**Matching a wanted lattice parameter c in Al2AsP (Pm) by changing the share of As replaced by Sb**

I search for the share of As replaced by Sb that gives Al2AsP (Pm) a lattice parameter c of 10.06 Å, within 0.02 Å. The runs use PBE in VASP. The available runs cover 0, 33.3, 66.7 and 100 %, with nothing in between.

My first run is at 100 %. It gives 10.11 Å.

The first run was made at an extreme of the available settings, and the value obtained was too high. Only the settings on one side therefore remain, and 66.7 % is taken next. It gives 10.00 Å. Although 10.06 Å falls between the results for the neighbouring settings 66.7 % and 100 %, neither of them comes within the tolerance, so the search ends without a match. Of the two, 100 % comes closest with 10.11 Å, and interpolating linearly between them puts the target near 85 %.